**Matching the lattice parameter b of InAgSe2 (I-42d) to a goal through the share of In replaced by Al**

Using r2SCAN in VASP, we look for the share of In replaced by Al that brings the lattice parameter b of InAgSe2 (I-42d) to 8.59 Å, with a tolerance of 0.01 Å. The available settings are limited to 0, 25, 50, 75 and 100 %.

At 0 %, the first calculation yields 8.70 Å.

The first run already used a setting at one end of the range, and its result came out too high. That leaves only the settings on one side, so the next run uses 25 %, which gives 8.65 Å.

The last two runs, joined by a straight line, put the target at roughly 55 %. At 50 %, the closest setting to that, the result is 8.59 Å.

The result falls within the tolerance, so the search is finished after three runs.